Calculations with WC in SIESTA are made, one candidate after another, to find which of 11 crystals that contain cobalt reaches a net spin moment per atom of 0.70 μB within 0.08 μB. Structural relaxation preceded these calculations and was carried out with PBE.

Listed below is the density of states near the Fermi level of each candidate, as found in earlier calculations.

| candidate | DOS within 0.2 eV of the Fermi level (states/eV per atom) |
|---|---|
| LaCoPO (P4/nmm) | 0.33 |
| CoNiPdPt (Cmmm) | 1.23 |
| AlCoCu (P3m1) | 0.89 |
| Al4Co2WMo (Pmm2) | 0.81 |
| Fe4CoNi2 (R-3m) | 1.14 |
| TaCo2Cu (P4/mmm) | 0.65 |
| Co3Pd (P-6m2) | 1.03 |
| AlCoNi (P3m1) | 1.05 |
| CoPd (R-3m) | 1.17 |
| FeCoNiPb (F-43m) | 1.27 |
| MnCo3 (P2/m) | 1.16 |

Earlier results for crystals that contain cobalt show that those with a higher density of states near the Fermi level mostly have a larger net spin moment per atom. This guides the choice of candidates. The first calculation concerns Co3Pd, and the result is 1.38 μB. Since the value is too high, TaCo2Cu is calculated next, its density of states near the Fermi level (0.65 states/eV per atom) being lower. The result is 0.00 μB. The last two results, joined by a straight line, suggest a density of states near the Fermi level of about 0.84 states/eV per atom. Among the candidates not yet calculated, Al4Co2WMo (0.81 states/eV per atom) is closest. It gives 0.12 μB. A higher density of states near the Fermi level is called for, as the last value was too low. For AlCoCu, with a density of states near the Fermi level of 0.89 states/eV per atom, the calculation gives 0.37 μB. The search is concluded with a negative result. According to the results so far and the rule applied, the density of states near the Fermi level of the sought crystal ought to lie in the interval from 0.89 states/eV per atom to 1.03 states/eV per atom. Every untried candidate lies outside it. The closest value recorded is 0.37 μB, for AlCoCu.